# Matching a target band gap within crystals that contain gallium

Find one of 11 crystals that contain gallium whose band gap is 2.2 eV, within 0.1 eV. You compute the candidates one after another using PBE in CP2K. You start from structures that were already relaxed with PBEsol. For each candidate you already know the mean atomic mass, as listed here.

| candidate | structure | mean atomic mass (u) |
|---|---|---|
| Ga3AlN4 | P3m1 | 37 |
| GaN | wurtzite | 42 |
| GaAgSeS | I2_12_12_1 | 72 |
| Ga3As2N | P3m1 | 62 |
| Ga3In3As2N4 | Cm | 63 |
| YAlGa2N4 | Pm | 39 |
| TiGaNiRu | P4mm | 69 |
| ScGaTl2Se4 | P2/m | 105 |
| Al2Ga3Sb4P | Imm2 | 78 |
| GaB3Sb2As2 | P3m1 | 62 |
| Ga2O3 | R-3 | 37 |

For crystals that contain gallium, previous calculations show that mean atomic mass and band gap mostly move in opposite directions. A higher mean atomic mass thus points to a smaller band gap, and we choose accordingly.

First you compute GaAgSeS and get 0.6 eV.

Since the value falls short of the target, YAlGa2N4 comes next, with a lower mean atomic mass of 39 u. It gives 1.3 eV.

The result lies below the target. You move to a lower mean atomic mass and pick Ga3AlN4 (37 u), which yields 2.2 eV.

That matches the target of 2.2 eV, and the search ends after three runs.